### The share of Ca replaced by Mg at which CaF2 (fluorite) reaches the wanted lattice parameter a

I looked for the share of Ca replaced by Mg at which CaF2 (fluorite) has a lattice parameter a of 5.42 Å, within 0.02 Å. The runs used PBEsol in Quantum ESPRESSO 7.5. The calculations can only be done at 0, 25, 50, 75 and 100 %, so those are the values to pick from.

I began with a run at 25 %. It came out at 5.31 Å.

That was below the target, and one run can't show the direction. A second run at 50 % gave 5.19 Å.

From the last two runs, a linear estimate gives roughly 2 %. So I ran 0 %, the nearest setting. That gave 5.42 Å.

This lies within the tolerance of the target. The search took three runs.